## Tuning the volume per atom of Si5Ge (I-4m2) by pressure

Aim: to find the pressure at which the volume per atom of Si5Ge (I-4m2) reaches 20.097 Å³, within 0.040 Å³. Method: PBEsol calculations in GPAW. The protocol allows calculations at 0, 1, 2 and 4 GPa and at no intermediate or further settings.

Starting at 0 GPa, the calculation yields 20.550 Å³. At this stage the result is too high, and pressure lowers the volume per atom. Setting 1 GPa is therefore run next. It gives 20.328 Å³. Drawing a straight line through the two latest results puts the target near 2.0 GPa, so the next run is at 2 GPa. It gives 20.118 Å³. This meets the target of 20.097 Å³ within the tolerance, and the search stops here.

For reference, the complete set of runs is given below in the order of execution.

```
pressure (GPa)  volume per atom (Å³)
0                             20.550
1                             20.328
2                             20.118
```